# Al2O3 (R-3c): adjusting biaxial strain in the (0001) plane to reach a prescribed minimum direct gap

The question addressed is which biaxial strain in the (0001) plane brings the minimum direct gap of Al2O3 (R-3c) to 5.8 eV, within 0.1 eV. Answers are obtained from PBEsol calculations carried out in VASP. Within this study, a crystal can be evaluated at 0, +0.75, +1.5 and +2.25 % only.

A first calculation is made at +1.5 % and returns 5.6 eV.
This is below the target, and a single run does not show in which direction to move. A second run is therefore made at +2.25 %, giving 5.4 eV.
A linear estimate from the last two runs places the target near +0.75 %. The closest setting available is +0.75 %, which yields 5.8 eV.
This is within the tolerance around the target, and no further runs are needed. The search required three runs in total.